At which biaxial strain in the (0001) plane does the volume per atom of CrMoS4 (P-6m2) come to 16.1 Å³? The tolerance is 0.1 Å³. Runs are done with PBE+D3(BJ) in VASP. Calculations can be done for -1.2, 0, +1.2 and +2.4 % and for no other settings.

The first run is at 0 %. It gives 16.4 Å³. The value so far is too high. It is known that stretching a crystal usually gives it more volume. So the next setting is -1.2 %. It gives 16.1 Å³. This lies within the tolerance. The search ends.